Calculations with PBEsol in VASP were performed for one candidate at a time, to identify which of 12 crystals that contain gallium has a minimum optical phonon frequency of 129.9 cm⁻¹ within 5.0 cm⁻¹.

The table below lists the bulk modulus of each candidate as known from earlier calculations.

| candidate | structure | bulk modulus (GPa) |
|---|---|---|
| GaBSbN | Pmn2_1 | 114.9 |
| Sc2GaN3 | P-3m1 | 216.6 |
| GaNi3 | Cu3Au type | 205.9 |
| Sc3GaPb | Pm-3m | 59.2 |
| Al2GaNi2 | P3m1 | 143.8 |
| TaGaNi2 | Heusler | 214.5 |
| AlGaIn3P5 | Imm2 | 73.6 |
| YGa2InN4 | P-42m | 147.4 |
| Al3GaIn2Sb6 | P3m1 | 48.7 |
| GaBN2 | P3m1 | 245.4 |
| Al2GaP2N | Cm | 109.5 |
| TaGaCu2 | Heusler | 175.8 |

For crystals that contain gallium, earlier results indicate that the minimum optical phonon frequency tends to be higher when the bulk modulus is higher. This was used to select the next candidate. Starting with TaGaNi2, the minimum optical phonon frequency comes out as 139.6 cm⁻¹. This is above the target, so a crystal with a lower bulk modulus was chosen next: GaNi3, whose bulk modulus is 205.9 GPa. It gives 180.8 cm⁻¹. Contrary to the expected trend, the result for GaNi3 is further from the target. The bulk modulus is therefore not all that counts. Further candidates were calculated. Since the value exceeds the target, YGa2InN4 was taken next because of its lower bulk modulus of 147.4 GPa. The result is 128.2 cm⁻¹. The result matches the target of 129.9 cm⁻¹ within the tolerance, so this is the crystal sought.